Determination of the biaxial strain in the (0001) plane yielding a specified density for ZrCo6Ge6 (P6/mmm)

For ZrCo6Ge6 (P6/mmm), the biaxial strain in the (0001) plane that brings the density to 8.508 g/cm³ within 0.030 g/cm³ was sought through calculations with PET-MAD-S 1.6 in UPET. Calculations can be performed only at the following settings: -1.5, 0, +1.5 and +3 %.

At 0 %, the first calculation yielded 8.730 g/cm³.

Because stretching a crystal usually lowers its density, a value that is too high indicates on which side the next setting should lie. Accordingly, +3 % was tried, with a result of 8.330 g/cm³.

A straight line through the last two runs reaches the target at about +1.7 %. The nearest available setting, +1.5 %, gave 8.526 g/cm³.

This result is within the tolerance, so the search was concluded.